We search 10 crystals of space group Pm that contain chlorine for a volume per atom of 20.487 Å³, within 0.600 Å³, calculating one candidate after another with PET-OMat-S in UPET.

This table gives the known mean atomic mass for every candidate.

```
candidate	mean atomic mass (u)
Ce2Br3Cl3	78.29
LiCuBrCl	46.46
GeSnPb2Cl8	74.11
Na2AsH2Cl	26.39
Na2SbH2Cl	34.20
Na2H2NCl	16.24
Li2PH2Cl	13.72
Li2SbH2Cl	28.85
Na2PH2Cl	19.07
LaBrCl2	72.43
```

In earlier results for crystals of space group Pm that contain chlorine, the volume per atom was mostly larger where the mean atomic mass was higher. This tells us which candidate to try next. For LiCuBrCl, the first candidate, the volume per atom is 22.098 Å³. That is too high, so the next pick has a lower mean atomic mass: Na2SbH2Cl, at 34.20 u. It gives 23.313 Å³. Against the rule of thumb, Na2SbH2Cl landed further from the target. The mean atomic mass clearly is not the whole story, so we keep going. Since that is too high, we choose Na2PH2Cl, with a lower mean atomic mass of 19.07 u, and obtain 18.719 Å³. A linear estimate through the last two points suggests a mean atomic mass near 24.89 u. Na2AsH2Cl, with 26.39 u, is the nearest candidate left, and it gives 20.410 Å³. This is the crystal we were after, found after four runs.